### Biaxial strain in the (001) plane required for a target minimum direct gap in ZnO (rock salt)

To find at which biaxial strain in the (001) plane the minimum direct gap of ZnO (rock salt) comes to 2.72 eV, within 0.02 eV, we ran calculations with GLLB-SC in GPAW. Before these calculations, the structures were relaxed with PBE. The available settings are limited to 0, +1.5, +3 and +4.5 %, and no runs are possible between or beyond them.

The first run, at 0 %, gives 3.05 eV. The starting setting sat at the edge of what is available, and the value it produced is too high. That leaves only settings on one side. Running +3 % next gives 2.72 eV. The value falls within the tolerance of the target, which completes the search in two runs.